We looked for the strain along [110] under uniaxial stress that brings the volume per atom of MnFeNi3Pd3 (P-4m2) to 13.11 Å³ (tolerance 0.01 Å³), calculating with PBE in VASP. We can carry out calculations at -0.5, 0, +0.5 and +1 %, and at no other settings.

A first calculation at 0 % yields 13.14 Å³. Stretching a crystal usually gives it more volume, as is well established. With the value too high, the search moves to -0.5 % and obtains 13.11 Å³. Close enough to 13.11 Å³, so the search is complete.